# Matching a wanted ionisation energy among films that contain silicon

Using PBE in SIESTA, we calculate the ionisation energy of 15 films that contain silicon one by one until one reaches 4.46 eV within 0.20 eV. All calculations use structures relaxed with PBEsol. Known band gap of the candidates, from earlier calculations:

```
candidate,crystal structure,film,band gap (eV)
SiGeO4(100),P-42_1m,4.3 Å,3.18
MgSiN2(100),Pna2_1,5.3 Å,2.51
Si2P2S(010),Cmc2_1,12.5 Å,1.24
SnSiO4(010),Cmmm,6.4 Å,1.65
HfSiO4(110),I4_1/amd,9.3 Å,4.49
Si3GeSn2(100),Imm2,"4.1 Å, H-capped",1.53
SiGe(010),Imm2,"6.5 Å, H-capped",0.85
SrCaSi(001),Pnma,13.5 Å,0.58
Y3Si2I(11-20),P-3m1,4.1 Å,0.42
Si2GeSn(11-20),R3m,"4.1 Å, H-capped",2.08
SiGe2Sn(11-20),R3m,"8.2 Å, H-capped",1.16
SrAl2Si2(11-20),P-3m1,8.4 Å,0.43
TiSiC2(11-20),R3m,7.9 Å,0.67
SiO2(0001),P3_221,9.1 Å,3.76
KAgSiO3(001),C2/c,5.0 Å,2.73
```

Earlier results for films that contain silicon show that those with a larger band gap mostly have a higher ionisation energy. This guides the choice. The first candidate is Si2P2S(010), with an ionisation energy of 5.49 eV. Since the value is too high, we pick SrCaSi(001), whose band gap is smaller at 0.58 eV. The result is 1.59 eV. A straight line through the last two results meets the target at a band gap of about 1.07 eV, so we calculate SiGe2Sn(11-20), the nearest remaining at 1.16 eV, and get 4.45 eV. This crystal fits the target within tolerance, so the search stops here.